Among 15 crystals of four elements, we look for one with an effective electron mass of 0.14 mₑ, within 0.03 mₑ. The effective electron mass is calculated for one candidate at a time with r2SCAN in GPAW.

Previous calculations have established the band gap of every candidate. These values are collected in the following table.

| candidate | band gap (eV) |
|---|---|
| BaSn2PbO6 (P4/mmm) | 1.91 |
| CaHf2SnO6 (Amm2) | 3.68 |
| Zn6Te4SeS (P3) | 1.27 |
| ZnInAsSe (R3m) | 0.63 |
| Ba3AsPO8 (R3m) | 5.25 |
| YScInN3 (Imm2) | 1.62 |
| Sr2MgSn2O7 (P-42_1m) | 2.92 |
| Zr2Si2SO7 (Cm) | 3.26 |
| BaHfSi3O9 (P-6c2) | 5.34 |
| Rb2KAlF6 (Fm-3m) | 7.63 |
| MgAg2C2O6 (R-3) | 1.88 |
| MgPb2Se2S (P3m1) | 0.63 |
| ScAgTeS (I2_12_12_1) | 1.36 |
| AlGa3SbAs3 (Cm) | 0.85 |
| Be3Cd3SeS5 (P3m1) | 2.10 |

Among crystals of four elements, a larger band gap has mostly gone together with a larger effective electron mass in earlier results, and the search makes use of this.

Starting with Be3Cd3SeS5, we find an effective electron mass of 0.27 mₑ. To bring the value down toward the target, we take YScInN3, with a smaller band gap of 1.62 eV. Its result is 0.43 mₑ. With YScInN3, the value went the wrong way despite the rule of thumb. Clearly the band gap is not the only factor, and the search continues. To bring the value down toward the target, we take ZnInAsSe, with a smaller band gap of 0.63 eV. Its result is 0.06 mₑ. Joining the last two results with a straight line points to a band gap near 0.84 eV. The closest remaining candidate is AlGa3SbAs3, at 0.85 eV, which yields 0.08 mₑ. This is too low, so the next candidate should have a larger band gap: Zn6Te4SeS, with 1.27 eV. It gives 0.15 mₑ. This result is within the tolerance, and so this crystal is the answer to the search.